## Finding the pressure that gives GeO2 (rutile) a chosen lattice parameter c

Here the task is to find the pressure that brings the lattice parameter c of GeO2 (rutile) to 2.881 Å, with a tolerance of 0.001 Å. The runs are done with PBEsol in VASP 6.6.1. Keep in mind that the only settings I am able to compute are 0, 3, 6 and 9 GPa.

Starting at 0 GPa, I find 2.887 Å. The current result is too high. I use the fact that pressure usually shortens the lattice parameters, so 6 GPa is the natural next step. It gives 2.875 Å. The linear estimate from the last two runs is about 3.0 GPa. The nearest setting I can use is 3 GPa, and there I obtain 2.881 Å. This is near enough to 2.881 Å, and the search is finished.

Here I summarise all of the runs above, keeping the order in which I made them.

| pressure (GPa) | c (Å) |
|---|---|
| 0 | 2.887 |
| 6 | 2.875 |
| 3 | 2.881 |